# Tuning the lattice parameter a of AlMo3 (Immm) by changing the share of Mo replaced by W

Using r2SCAN in VASP 6.6.1, we will search for the share of Mo replaced by W at which the lattice parameter a of AlMo3 (Immm) comes to 3.1796 Å, allowing a deviation of 0.0010 Å. Keep in mind that runs can only be done at the following settings: 0, 33.3, 66.7 and 100 %.

At 0 %, the first run comes out at 3.1770 Å. Because we started at an extreme setting and the result was too low, there is only one direction left to go. Next comes 33.3 %, which gives 3.1799 Å. That is within the tolerance of the target, so the search is finished.